We search for the shear strain between [110] and [001] that brings the mean nearest-neighbour distance of In2AsP (P-4m2) to 2.5683 Å ± 0.0004 Å, using PBEsol in VASP. No settings other than 0, +1.2, +2.4 and +3.6 % can be run.

The first run, at 0 %, gives 2.5767 Å.

Too high a value from the first run, made at the outermost setting, leaves one side to search. Running +1.2 % next yields 2.5735 Å.

A straight line through the last two results puts the target near +3.2 %. We run the nearest available setting, +3.6 %, and get 2.5680 Å.

That matches the target of 2.5683 Å within the tolerance, and the search stops here.